A search among crystals of space group Pmm2 that contain phosphorus for a given volume per atom

We look among 10 crystals of space group Pmm2 that contain phosphorus for one with a volume per atom of 24.173 Å³, within 0.400 Å³. The volume per atom is calculated for one candidate at a time, with PET-OMat-S in UPET 0.3.1. We already know the mean atomic mass of all candidates. The table shows it.

```
candidate     mean atomic mass (u)
Al4Sb3P                      63.02
In4As3P                      89.38
Al2In2AsP3                   56.43
AlGaAsP                      50.65
In2Au2SbAs2P                115.77
Cu3BiP                       86.12
Be3BiP                       53.40
Al6Sb3As2P                   59.00
AlGaInP3                     50.74
In4SbAsP2                    89.74
```

In earlier results for crystals of space group Pmm2 that contain phosphorus, a larger volume per atom mostly comes with a higher mean atomic mass. Candidates are chosen with this in mind.

A first calculation, for Al4Sb3P, gives 27.552 Å³. Since the value is too high, we try AlGaAsP. Its mean atomic mass of 50.65 u is lower. The result is 22.211 Å³. The last two results suggest, by a linear estimate, a mean atomic mass of about 55.19 u. Al2In2AsP3 is closest among those left, at 56.43 u. It yields 24.106 Å³. This crystal matches the target of 24.173 Å³. No further candidates are needed.